This search concerns LiGaSeS (P3m1). We want its density to come to 3.69 g/cm³, within 0.01 g/cm³, by choosing the biaxial strain in the (0001) plane. Each setting is calculated with PBE+D3(BJ) in GPAW 26.7.0. Settings in between cannot be run. The allowed settings are -2, -1, 0, +1 and +2 %.

We start at 0 %. The result is 3.73 g/cm³. Our value is too high. It is known that stretching a crystal usually lowers its density. This points to +1 % as the next setting. With +1 %, the value is 3.67 g/cm³. The search ends without a match. The results for 0 % and +1 % lie on either side of 3.69 g/cm³. Both miss the tolerance. We report +1 %, with 3.67 g/cm³, as the closest. Between the two results, a straight line reaches 3.69 g/cm³ at about +0.7 %.